# The volume per atom of WMoSeS3 (Cm) as a function of biaxial strain in the (100) plane

For WMoSeS3 (Cm), we search for the biaxial strain in the (100) plane that gives a volume per atom of 18.643 Å³ within 0.080 Å³. The runs use PBE+D3(BJ) in VASP 6.6.1. Calculations are available only at -3, -1.5, 0, +1.5 and +3 %.

The search begins at 0 %, with a result of 17.846 Å³. The current result is too low. It is known that stretching a crystal usually gives it more volume. The search therefore moves to +1.5 %, which gives 18.242 Å³.

A straight line through the last two points meets the target near +3.0 %. We take +3 %, the nearest setting, which gives 18.642 Å³. The result lies within the tolerance. The search ends after three runs.